### Choice of the biaxial strain in its plane for a prescribed mean nearest-neighbour distance of NbSeS (single layer)

We determine the biaxial strain in its plane at which the mean nearest-neighbour distance of NbSeS (single layer) reaches 2.4524 Å within 0.0020 Å, using GFN1-xTB calculations in tblite. Calculations are available only at the following settings: -3, -1.5, 0, +1.5 and +3 %.

Starting at 0 %, the calculation returns 2.4729 Å. It is known that stretching a crystal usually moves its atoms apart. As the value so far is too high, the search moves to -3 %, which gives 2.4537 Å. This meets the target of 2.4524 Å within tolerance, and the search stops.